## Crystals of space group C2/m screened for a wanted maximum zone-centre phonon frequency without LO shift

We searched 13 crystals of space group C2/m for one with a maximum zone-centre phonon frequency without LO shift of 134.9 cm⁻¹, within 20.0 cm⁻¹. Each candidate was calculated in turn with PET-OMat-S in UPET. The candidates and their volume per atom, taken from earlier calculations, are given below.

```
candidate   volume per atom (Å³)
LuScAl4O8                   11.2
Hf2Ti3CN4                   10.7
Co2RhRu                     12.5
Y3Ga4N7                     12.4
Al6Cu2Rh                    16.6
TaNbC2                      11.3
Ba2Ca5                      47.7
Ni3Sn4                      18.2
CoCu                        11.4
NiPtRu2                     13.6
HfMo2N3                     10.7
Co2Ni3Si10                  13.0
MnRu3O8                     10.7
```

Earlier results for crystals of space group C2/m show that those with a larger volume per atom mostly have a lower maximum zone-centre phonon frequency without LO shift. We used this to guide the choice.

We began with MnRu3O8, which gives 659.5 cm⁻¹. To lower the result, we chose Ba2Ca5, whose volume per atom is larger (47.7 Å³). This gives 141.2 cm⁻¹. It is therefore the crystal we were looking for. The search took two runs.